For Ga6In2Se5S3 (P3m1), the biaxial strain in the (0001) plane giving a mean nearest-neighbour distance of 2.4642 Å (within 0.0009 Å) is determined by PBE+D3(BJ) calculations in Quantum ESPRESSO 7.5. Only the settings -2.25, -1.5, -0.75 and 0 % are accessible to the calculations.

The first run, at 0 %, gives 2.4708 Å. The current value is too high, and stretching a crystal usually moves its atoms apart. The search therefore moves to -1.5 %, which yields 2.4580 Å. Fitting a straight line to the last two runs puts the target near -0.77 %. At -0.75 %, the nearest available setting, the result is 2.4641 Å. This lies within the tolerance, and the search is complete.